### A chosen Poisson's ratio for GaAs (zinc blende), reached by varying the share of As replaced by P

The question is at what share of As replaced by P the Poisson's ratio of GaAs (zinc blende) equals 0.297, give or take 0.001. Each run is a GFN1-xTB calculation in tblite 0.8.0. The available settings are 0, 25, 50 and 75 %, and no others.

Run one is at 25 % and yields 0.291. The value is below the target. To see which way the setting acts, we try 50 % and get 0.280. A linear estimate from the last two points puts the target near 11 %. We run the closest available setting, 0 %, and get 0.297. That matches 0.297 within the tolerance, so no more runs are needed.